## Finding the strain along [001] under uniaxial stress at which Cd2Sn2Te3Se (Pmm2) reaches a target density

At which strain along [001] under uniaxial stress does the density of Cd2Sn2Te3Se (Pmm2) reach 6.603 g/cm³, within 0.007 g/cm³? We answer this with rev-vdW-DF2 calculations in VASP. The choice is limited to -2.4, -1.2, 0, +1.2 and +2.4 %. A run at a setting in between is not possible.

Our first calculation is at 0 %. It yields 6.635 g/cm³.

So far the result is too high. Because stretching a crystal usually lowers its density, the next setting is +1.2 %. It gives 6.599 g/cm³.

The result lies within the tolerance of the target value. We stop.

To hit 6.603 g/cm³ exactly, the setting would be about +1.07 %, interpolated between the runs.